### Biaxial strain in the (100) plane required for a target extinction coefficient at 589 nm in Ge (P4_32_12)

At which biaxial strain in the (100) plane does the extinction coefficient at 589 nm of Ge (P4_32_12) reach 2.27, within 0.03? Calculations with HSE06 in VASP 6.6.1 answer this. The available settings are limited to -1.5, 0, +1.5 and +3 %.

The first run, at 0 %, gives 1.89. Too low, but the direction is not yet known, so the next run is at -1.5 %. It gives 1.87.

The last step went the wrong way, so the next run is on the other side, at +1.5 %. It gives 2.25. The value is close enough to the target, so no further run is needed. The search took three runs.